This section searches for the biaxial strain in the (001) plane at which HfTi6N7 (I4/mmm) has a density of 6.71 g/cm³, within 0.02 g/cm³. The runs use PBEsol in Quantum ESPRESSO. At present, the runs are limited to -2, -1, 0, +1 and +2 %.

First, at −2 %: 7.15 g/cm³.

It is known that stretching a crystal usually lowers its density. With the current value too high, the next setting is −1 %, and it gives 7.03 g/cm³.

By a linear estimate from the last two runs, the target lies at about +1.7 %. Running at +2 %, the nearest available setting, gives 6.71 g/cm³.

With the target of 6.71 g/cm³ met within the tolerance, the search ends.

Each run mentioned so far is given below, in order of execution.

```
strain (%),density (g/cm³)
-2,7.15
-1,7.03
2,6.71
```